Matching a target lattice parameter a of CoMo2 (fluorite) through adjustment of the pressure

Calculations with PBEsol in Quantum ESPRESSO are used to find the pressure at which the lattice parameter a of CoMo2 (fluorite) matches 5.652 Å, with a tolerance of 0.002 Å. Runs were possible at 0, 1.5, 3, 4.5 and 6 GPa only, and the discussion below is confined to these settings.

As a starting point, the calculation at 0 GPa gives 5.663 Å.

At 1.5 GPa, the calculation gives 5.652 Å. This setting was selected because the preceding value was too high and because pressure usually shortens the lattice parameters. The result agrees with the target of 5.652 Å to within the tolerance, so no further runs are required.